# Which strain along [11-20] under uniaxial stress gives Te (P3_121) the uniaxial stress we want?

The task is to find the strain along [11-20] under uniaxial stress at which Te (P3_121) has a uniaxial stress of −0.63 GPa, within 0.06 GPa. I use PBE+D3 in CP2K 2026.2 for the calculations. Keep in mind that the calculations cover just -2, -1, +1 and +2 %. Values in between were not computed.

I start at +2 % and get 0.52 GPa. With the value too high, I look at what we know: more stretching needs more tensile stress. This points me to −1 %, and that run gives −0.31 GPa.

Drawing a straight line through the last two results, I expect the target near −2.2 %. I run the closest available setting, −2 %, and get −0.66 GPa. This is within the tolerance of the target, so I stop here after three runs.